The question is which of the 8 crystals of the CsCl type reaches a volume per atom of 21.6 Å³ within 0.4 Å³. Each candidate gets its own calculation with PBEsol in SIESTA 5.4.2. The mean atomic mass of each candidate is already known:

```
candidate  mean atomic mass (u)
TiCo                      53.40
AlFe                      41.41
YAu                      142.94
TiPd                      77.14
SnS                       75.38
TiRh                      75.39
CuPd                      84.98
TaRu                     141.01
```

In crystals of the CsCl type, mean atomic mass and volume per atom mostly rise together, according to earlier results. So a higher mean atomic mass points to a larger volume per atom. This guides the choice. First comes TiPd, with a volume per atom of 15.4 Å³. This is below the target. A candidate with a higher mean atomic mass is needed, and TaRu (141.01 u) is chosen. It gives 15.6 Å³. The result lies below the target. Next is YAu, with a higher mean atomic mass of 142.94 u. It gives 21.5 Å³. This crystal matches the target. The search ends after three runs.